# A target minimum optical phonon frequency among crystals of space group P6_3mc that contain selenium

Which of 8 crystals of space group P6_3mc that contain selenium has a minimum optical phonon frequency of 18.6 cm⁻¹, within 0.9 cm⁻¹? The minimum optical phonon frequency is calculated with SevenNet-l3i5 in SevenNet, one candidate at a time.

Earlier calculations already give the volume per atom of each candidate. The table below lists them.

<table>
<tr><th>candidate</th><th>volume per atom (Å³)</th></tr>
<tr><td>ZnSe</td><td>23.7</td></tr>
<tr><td>Mg3Te2Se</td><td>31.8</td></tr>
<tr><td>Zn2SeS</td><td>21.9</td></tr>
<tr><td>Zn3Te2Se</td><td>27.7</td></tr>
<tr><td>Cd3Te2Se</td><td>34.3</td></tr>
<tr><td>Hg2SeS</td><td>29.0</td></tr>
<tr><td>Mg2SeS</td><td>25.0</td></tr>
<tr><td>MgZnSe2</td><td>25.4</td></tr>
</table>

Among crystals of space group P6_3mc that contain selenium, a larger volume per atom usually goes with a lower minimum optical phonon frequency. The search uses this as a guide.

The first candidate is Mg2SeS. Its minimum optical phonon frequency comes out at 44.5 cm⁻¹. The result is too high. The next pick is Cd3Te2Se, with a larger volume per atom of 34.3 Å³. It returns 18.0 cm⁻¹. This crystal matches 18.6 cm⁻¹ closely enough. The search is over.